**Crystals of space group P3m1: finding a crystal by its volume per atom**

The question: which of 16 crystals of space group P3m1 has a volume per atom of 10.26 Å³, within 0.70 Å³? The volume per atom is calculated with SevenNet-0+D3(BJ) in SevenNet, for one candidate at a time. The mean atomic mass is already known for every candidate. It is listed below.

```
candidate,mean atomic mass (u)
W4TeSe7,117.98
GaInAsP,72.61
ScGaN2,35.67
MnSiN2,27.76
ZnCdO2,52.45
MgZn2CdO4,41.43
Ga3InTe2Se2,92.14
W4SeS7,86.56
GaInN2,53.14
LuZnAgP2,82.03
Ga3InSe2S2,68.26
Cd2HgSeS2,94.75
W4Te3S5,106.54
AlGa2N3,34.74
B2SbAs,54.58
In8TeSe4S3,91.14
```

We use a rule from earlier results for crystals of space group P3m1. A higher mean atomic mass usually comes with a larger volume per atom. This guides the choice.

First up is W4Te3S5, with a result of 19.94 Å³. The result is above the target. We move to Ga3InSe2S2, with a lower mean atomic mass of 68.26 u. Its result is 24.42 Å³. The result for Ga3InSe2S2 moved away from the target, against the rule of thumb. So the mean atomic mass is not all that counts. We carry on. A lower mean atomic mass should bring the value down. So we try AlGa2N3, at 34.74 u. The result is 11.14 Å³. That is too high. So we pick a crystal with a lower mean atomic mass: MnSiN2, whose mean atomic mass is 27.76 u. It gives 10.02 Å³. This is the crystal we were looking for.